The aim was to find the strain along [001] under uniaxial stress for which PdIr2 (I4/mmm) has a Fermi velocity of 4.21 ×10⁵ m/s, to a tolerance of 0.02 ×10⁵ m/s. Calculations were carried out with SCAN in VASP. The geometries were taken from earlier relaxations performed with PBE. Runs are available at -3, -2, -1 and 0 % and at no other settings.

The first run was performed at 0 % and gave 4.12 ×10⁵ m/s. An extreme setting was used for the first run, and its value fell short of the target. The remaining candidates therefore all lay to one side of it. Moving to −1 % gave 4.22 ×10⁵ m/s. The result is within the tolerance, and no further runs were needed. In total the search took two runs.